**In search of the right biaxial strain in the (0001) plane: the density of Pt3Ru5 (P-6m2)**

Calculations with MACE-MPA-0, performed in MACE, are used to locate the biaxial strain in the (0001) plane at which Pt3Ru5 (P-6m2) has a density of 15.1 g/cm³, within 0.1 g/cm³. Within this study, a crystal can be computed at -2, -1, 0, +1 and +2 % only.

A first calculation at -1 % yields 15.7 g/cm³. It is well established that stretching a crystal usually lowers its density. As the current result was too high, the setting 0 % was the sensible next choice, and it returned 15.5 g/cm³. The two latest results, joined by a straight line, suggest about +2.0 %. At +2 %, the closest available value, the calculation gives 15.2 g/cm³. That is close enough to the target of 15.1 g/cm³, so the search stops after three runs.